Among 9 elemental crystals, we want one whose basal-plane Drude plasma energy comes to 7.295 eV, within 0.070 eV. Calculations run one candidate at a time with WC in FLEUR. Before these calculations, all structures were relaxed with PBEsol. We already have the Fermi velocity for all candidates from earlier calculations. Here they are:

```
candidate  structure  mean Fermi velocity (×10⁵ m/s)
Zn               hcp                           14.61
Os               hcp                            7.99
Au            I4/mmm                           13.44
Tc               hcp                            5.20
Re               hcp                            5.19
In            I4/mmm                           15.21
Tl               hcp                           11.63
Li               hcp                            7.70
Ru               hcp                            7.02
```

For elemental crystals, earlier calculations suggest that the Fermi velocity and the basal-plane Drude plasma energy tend to rise together: a higher Fermi velocity mostly means a higher basal-plane Drude plasma energy. That guides which candidate to try.

First up is Zn, with a basal-plane Drude plasma energy of 8.423 eV. Being too high, this points towards a lower Fermi velocity. The candidate Tl, with a Fermi velocity of 11.63 ×10⁵ m/s, gives 7.250 eV. With that, the crystal we were after is found, after two runs.